Tuning the density of Ga2In4Sb3P3 (C2) by share of P replaced by As

The question here is the share of P replaced by As at which the density of Ga2In4Sb3P3 (C2) comes to 5.65 g/cm³, within 0.02 g/cm³. It is answered by calculations with LDA in CP2K. Calculations can be done at 0, 33.3, 66.7 and 100 % and at no other setting.

The search begins at 0 %, with a result of 5.43 g/cm³. A value that is too low at the outermost setting leaves a single direction open. The search therefore continues with 33.3 % and obtains 5.55 g/cm³.

The last two runs, joined by a straight line, point to about 61 %. At 66.7 %, the nearest setting available, the result is 5.66 g/cm³. With this value the target of 5.65 g/cm³ is met, and no further run is needed.